At what pressure does the density of GeSn3C2 (P3m1) come to 6.892 g/cm³, within 0.050 g/cm³? This is settled by calculations with UPET 0.3.1 using PET-OMAD-S. In practice this question can only be addressed at 0, 4, 8 and 12 GPa, since these are the only settings at which runs are possible.

The opening run is made at 0 GPa and returns 6.407 g/cm³. The result so far was too low, and since pressure raises the density, the next run used 8 GPa, which gave 7.004 g/cm³.

With the target enclosed by the values at 0 GPa and 8 GPa, a run at the intermediate setting 4 GPa follows, giving 6.741 g/cm³. The search thus closed without success. Between the adjacent settings 4 GPa and 8 GPa the result passes through the target of 6.892 g/cm³, yet neither of them lies within the tolerance. The nearer is 8 GPa, which gives 7.004 g/cm³, and linear interpolation between the two results points to a setting of about 6.3 GPa.